# Screening crystals that contain lithium for a chosen electronic permittivity

Target: an electronic permittivity of 2.990 (tolerance 0.100) among 11 crystals that contain lithium. I run PBEsol in VASP on one candidate after another. For each candidate the minimum direct gap is already known from earlier calculations, as follows.

| candidate | structure | minimum direct gap (eV) |
|---|---|---|
| Li2SiN2 | I4/mmm | 1.631 |
| LiBr | zinc blende | 4.859 |
| LiScO2 | P4_12_12 | 4.262 |
| KLiZnTe2 | I-4m2 | 1.587 |
| Li3AlH6 | R-3 | 3.677 |
| Li3NbTe3Se | R3m | 1.904 |
| LiGaF4 | P-43m | 5.571 |
| LiTa2HO6 | R3 | 3.670 |
| LiCuI2 | Pmn2_1 | 1.957 |
| Li3As | P6_3/mmc | 1.804 |
| CaLi2PbO4 | I-42m | 1.687 |

For crystals that contain lithium, earlier results suggest that the electronic permittivity is mostly lower where the minimum direct gap is larger. I pick candidates on that basis. I start with Li3As: 7.591. The result is too high. Next is LiGaF4, with a minimum direct gap of 5.571 eV, which is larger. It gives 2.054. Drawing a straight line through the last two points, I expect the target near a minimum direct gap of 4.934 eV. I take LiBr (4.859 eV) and get 2.845. A straight line through the last two results puts the target at a minimum direct gap of about 4.728 eV. Of the candidates left, LiScO2 is nearest (4.262 eV), and it gives 3.466. Stopping the search. The rule I followed, together with the results so far, points to a minimum direct gap between 4.262 eV and 4.859 eV for the crystal I am after. I have no untried candidate in that window. Of everything I computed, LiBr came closest, at 2.845.